Which of the 12 crystals with the cubic Laves structure has a density of 5.74 g/cm³, within 0.50 g/cm³? To answer this, candidates were calculated one after another with LDA in VASP 6.6.1. The mean atomic mass, which is already known for every candidate, is listed below.

| candidate | mean atomic mass (u) |
|---|---|
| Au2Bi | 200.97 |
| SrPd2 | 100.15 |
| ZrMo2 | 94.37 |
| ScAl2 | 32.97 |
| Ti2Co | 51.56 |
| YRh2 | 98.24 |
| CaLi2 | 17.99 |
| HfZn2 | 103.08 |
| LaRu2 | 113.68 |
| YPt2 | 159.69 |
| MgZn2 | 51.69 |
| HfMo2 | 123.46 |

The selection relied on a trend seen in earlier results for crystals with the cubic Laves structure, in which a higher mean atomic mass usually accompanies a higher density. ZrMo2 was calculated first, with a density of 8.95 g/cm³. The result lies above the target. The next candidate, MgZn2, has a lower mean atomic mass (51.69 u) and gave 5.66 g/cm³. As the value lies within the tolerance, this is the crystal sought, found after two runs.